Among 11 crystals of space group Amm2, one with a formation energy of −0.591 eV/atom ± 0.070 eV/atom is to be found. PBEsol calculations in the unnamed code are made for one candidate at a time.

The mean nearest-neighbour distance of each candidate, known from earlier calculations, is listed in the table below.

| candidate | mean nearest-neighbour distance (Å) |
|---|---|
| BaSrZn2O4 | 2.135 |
| IrWO5 | 1.886 |
| HfTi3N2 | 2.089 |
| GaCu2Ag4Sn | 2.750 |
| Y3Mg3AgAu2 | 2.857 |
| Si5Ge3 | 2.374 |
| NbW2CN2 | 2.174 |
| Hf3Ge3N4O6 | 1.953 |
| TiNbSi4 | 2.502 |
| Nb6BC3 | 2.278 |
| Ta2VN3 | 2.151 |

The candidates were chosen with the help of a trend seen in earlier results for crystals of space group Amm2: where the mean nearest-neighbour distance is larger, the formation energy is mostly higher as well.

The search is started with BaSrZn2O4. Its formation energy is found to be −2.117 eV/atom. Since the value is too low, a larger mean nearest-neighbour distance is looked for. GaCu2Ag4Sn (2.750 Å) is chosen and gives 0.017 eV/atom. Following a straight line through the last two results, a mean nearest-neighbour distance of about 2.575 Å should fit. TiNbSi4, with 2.502 Å, is the nearest remaining and gives −0.588 eV/atom. With this, the sought crystal is found, and no further candidates were calculated.